Using LDA in GPAW 26.7.0, we calculate the band gap of 13 crystals of space group P2_1/m one at a time until we find one at 1.837 eV, within 0.070 eV. We did not relax the structures with the same method. They had been relaxed with rev-vdW-DF2 before these calculations. To guide the choice, the table gives the mean atomic mass of every candidate, which we already have.

| candidate | mean atomic mass (u) |
|---|---|
| W2SeS3 | 90.47 |
| GeSnTe2 | 111.63 |
| ReWS4 | 83.05 |
| ReWTe4 | 146.74 |
| GeBiSbTe4 | 130.54 |
| SnPbO2 | 89.48 |
| PbCSNCl | 60.15 |
| Si4Sb3Br3 | 71.73 |
| Mo2SeS3 | 61.18 |
| ZnSnO2 | 54.02 |
| MgSnO2 | 43.75 |
| GeSnTeSe | 99.48 |
| Sn2PbO3 | 82.10 |

We let earlier results guide the search. For crystals of space group P2_1/m, those with a higher mean atomic mass have mostly shown a smaller band gap.

Our first calculation was for Si4Sb3Br3. Its band gap is 0.000 eV.

The target lies higher, so we went to a crystal with a lower mean atomic mass: MgSnO2, at 43.75 u, which gives 1.797 eV.

The result lies close enough to 1.837 eV, which makes this crystal the one we wanted. The search ended after two runs.